Among 11 crystals of space group Amm2 that contain phosphorus, we look for one with a band gap of 1.70 eV, to within 0.07 eV. Candidates are calculated one after another with r2SCAN in GPAW.

Known in advance for every candidate: the mean atomic mass.

<table>
<tr><th>candidate</th><th>mean atomic mass (u)</th></tr>
<tr><td>Hf2Ni8AsP3</td><td>71</td></tr>
<tr><td>Ga4SbAs2P</td><td>73</td></tr>
<tr><td>Al2Ga2SbAs2P</td><td>62</td></tr>
<tr><td>TaNbWP3</td><td>92</td></tr>
<tr><td>Ag5PS4Cl2</td><td>64</td></tr>
<tr><td>K6SbPTe8</td><td>88</td></tr>
<tr><td>Al4As3P</td><td>45</td></tr>
<tr><td>CdSnP2</td><td>73</td></tr>
<tr><td>TaCr2WP4</td><td>74</td></tr>
<tr><td>Al3InP4</td><td>40</td></tr>
<tr><td>SnP2H5CI3</td><td>48</td></tr>
</table>

In earlier results for crystals of space group Amm2 that contain phosphorus, the mean atomic mass and the band gap mostly move in opposite directions: a higher mean atomic mass, a smaller band gap. This trend guides the search among the candidates. First candidate: Al2Ga2SbAs2P, with 0.72 eV. The last result is too low, so the next candidate has a lower mean atomic mass: Al4As3P, with 45 u. It gives 1.66 eV. The result is within the tolerance, so this is the crystal that was looked for.